Search among 9 crystals of four elements for one with a band gap of 0.7 eV, with a tolerance of 0.1 eV. The band gap of each candidate is calculated in turn, with LAK in VASP. Before these calculations, all crystal structures had been relaxed with r2SCAN.

Already available for every candidate is the mean atomic mass, listed here.

| candidate | structure | mean atomic mass (u) |
|---|---|---|
| YScSi2O7 | C2/c | 27 |
| HfTi3AlN3 | P-6m2 | 49 |
| ZnAl2SiN4 | Pm | 25 |
| GaIn3Te2Se2 | F222 | 103 |
| In4GeP2Te | I-42m | 90 |
| CdHgSeS | P3m1 | 106 |
| YSc2In2N5 | C2/m | 48 |
| TiTaW5Mo | R3m | 155 |
| Sr4AlIn3Sn4 | P3m1 | 100 |

Previous data on crystals of four elements link a higher mean atomic mass to a smaller band gap in most cases, and that steers which candidate comes next.

A first calculation on Sr4AlIn3Sn4 returns 0.0 eV. Below target, so the next pick is In4GeP2Te, whose mean atomic mass, 90 u, is lower. Result: 0.7 eV. This is the crystal we were looking for, so the search stops here.